Which of 14 films that contain lithium has a surface energy of 0.9 J/m², within 0.1 J/m²? Calculations in MACE 0.3.16 with MACE-MPA-0+D3(BJ) answer this, one candidate after another.

Earlier calculations give the mean nearest-neighbour distance of each candidate. The table lists them.

| candidate | crystal structure | film | mean nearest-neighbour distance (Å) |
|---|---|---|---|
| LiBeAs(001) | P4/nmm | 18.2 Å | 2.415 |
| SrLi4N2(110) | I4_1/amd | 5.3 Å | 1.959 |
| LiNbO2(11-20) | P6_3/mmc | 4.3 Å | 1.980 |
| Li3AlGa2O6(010) | C2/m | 4.3 Å | 1.896 |
| CsLi2Cl3(110) | Cmcm | 21.9 Å | 2.511 |
| Ba2LiReO6(110) | Fm-3m | 11.4 Å | 2.083 |
| Rb2LiFeF6(11-20) | P-3m1 | 12.1 Å | 2.125 |
| Li2HfO3(010) | C2/c | 13.4 Å | 2.021 |
| LiNbO3(11-20) | R3c | 10.3 Å | 1.901 |
| LiGaS2(100) | Pmn2_1 | 17.1 Å | 2.242 |
| Li2GeO3(100) | Cmc2_1 | 4.8 Å | 1.808 |
| Li2NbSbO6(11-20) | R-3 | 7.7 Å | 1.922 |
| CaLi4N2(110) | I4_1/amd | 6.6 Å | 1.953 |
| Li2ZrO3(010) | C2/c | 13.6 Å | 2.041 |

Earlier results for films that contain lithium help here. In them, mean nearest-neighbour distance and surface energy mostly move in opposite directions. The choice of candidate follows from this. The first candidate is Rb2LiFeF6(11-20). Its surface energy comes out at 0.5 J/m². The result is too low. The search moves to a smaller mean nearest-neighbour distance. The next candidate is Li2HfO3(010), at 2.021 Å. It yields 2.9 J/m². Drawing a straight line through the two latest results gives a mean nearest-neighbour distance of about 2.108 Å. The nearest candidate left is Ba2LiReO6(110), with a mean nearest-neighbour distance of 2.083 Å. Its result is 0.9 J/m². This value is close enough to 0.9 J/m². The search is complete after three runs.